The question is at which biaxial strain in the (0001) plane the density of WMoS4 (P-3m1) comes to 6.52 g/cm³, within 0.01 g/cm³. The runs use PBE+D3(BJ) in the unnamed plane-wave code. The available settings are -0.5, 0, +0.5 and +1 %. No other setting can be run.

At 0 %, the first run gives 6.50 g/cm³. Result so far: too low. From physics, stretching a crystal usually lowers its density. The search therefore continues with -0.5 %, which gives 6.55 g/cm³. The search ends without a match. The target 6.52 g/cm³ lies between the results for -0.5 % and 0 %. These are neighbouring settings. Both results miss the tolerance. Setting 0 % comes closest, at 6.50 g/cm³. Linear interpolation gives about -0.20 %.